Calculations with r2SCAN+D3(BJ)-ATM, run in the unnamed plane-wave code, are used to find the share of Zr replaced by Ti that brings the density of Zr2N2O (I4/mmm) to 3.327 g/cm³, allowing 0.050 g/cm³ either way. Only certain settings are open to the calculations here, namely 0, 25, 50, 75 and 100 %.

We begin at 50 %, which yields 3.842 g/cm³.

Too high, then. Since one result says nothing about the direction of change, a further run follows at 25 %, producing 4.056 g/cm³.

Since the result moved the wrong way, 75 %, on the opposite side, comes next, with 3.595 g/cm³.

That moved in the right direction but fell short, so we go further, to 100 %, and get 3.313 g/cm³.

That lies within the tolerance, and no further runs are needed.